The question is which of 8 crystals of space group Cmmm that contain palladium has a density of states near the Fermi level of 0.96 states/eV per atom, within 0.03 states/eV per atom. I answer it by calculating the candidates one after another with PBE in Quantum ESPRESSO 7.5. For each candidate, the mean nearest-neighbour distance from earlier calculations is listed below.

```
candidate  mean nearest-neighbour distance (Å)
MgPd3                                     2.77
Ni3Pd                                     2.45
Ag3Pd                                     2.88
FeCoPd2                                   2.68
MgPdF4                                    2.06
Fe3Co2Pd                                  2.48
CoNi2Pd                                   2.58
LaGa2Pd                                   2.73
```

Among crystals of space group Cmmm that contain palladium, earlier results show that a larger mean nearest-neighbour distance mostly goes with a lower density of states near the Fermi level. I let this guide which candidate to try. I started with CoNi2Pd. Its density of states near the Fermi level comes out as 1.42 states/eV per atom. The value is above the target. I therefore chose Ag3Pd, with its larger mean nearest-neighbour distance of 2.88 Å, and got 0.32 states/eV per atom. A straight line through the last two results puts the target at a mean nearest-neighbour distance of about 2.71 Å. Of the remaining candidates, LaGa2Pd comes nearest (2.73 Å), and it gives 0.63 states/eV per atom. The value is too low. So the next pick is FeCoPd2, whose mean nearest-neighbour distance is smaller, at 2.68 Å. It gives 0.94 states/eV per atom. This crystal is the one that matches the target of 0.96 states/eV per atom, so the search is complete.